Which share of Sn replaced by Ge gives SnF2 (P4_12_12) a volume per atom of 19.32 Å³ within 0.06 Å³? Runs with PBE in CP2K 2026.2 answer this. Calculations can be run at 0, 25, 50 and 75 % and at no other settings.

At 50 %: 18.38 Å³.

The result is too low, but a single run does not give the direction. At 0 %: 19.28 Å³. That matches 19.32 Å³ within tolerance, and the search stops here, after two runs.